The aim here is to find at which strain along [0001] under uniaxial stress the band gap of ScCuS2 (P3m1) comes to 2.038 eV, within 0.006 eV. I answer this with GLLB-SC calculations in GPAW 26.7.0. The structures used here had been relaxed with PBEsol in advance. Calculations can be carried out only at the following settings: -0.8, 0, +0.8 and +1.6 %.

I began at 0 % and obtained 2.058 eV.

The result is too high, but one point cannot show the direction of change, so I added a run at -0.8 %. This gave 2.090 eV.

The last two runs, joined by a straight line, point to about +0.50 %. At +0.8 %, the closest available setting, I obtained 2.027 eV.

No available setting reached the target. The neighbouring settings 0 % and +0.8 % gave results on either side of 2.038 eV, but neither fell within the tolerance. The closer of the two was +0.8 %, with 2.027 eV, and a linear interpolation between them places the target at about +0.52 %.